Target: a mean nearest-neighbour distance of 2.6921 Å for GaTlTeSe (Fmmm), within 0.0020 Å. Variable: strain along [100] under uniaxial stress. Method: PET-OMAD-S in UPET 0.3.1. The set of possible settings is fixed. It consists of -1.6, -0.8, 0, +0.8 and +1.6 %.

First run: 0 %, giving 2.7092 Å. Because stretching a crystal usually moves its atoms apart and the current value is too high, the next setting to try is -0.8 %. This yields 2.7004 Å. From the last two runs, a straight line puts the target at about -1.55 %. At -1.6 % the value is 2.6917 Å. This lies within the tolerance. The search ends.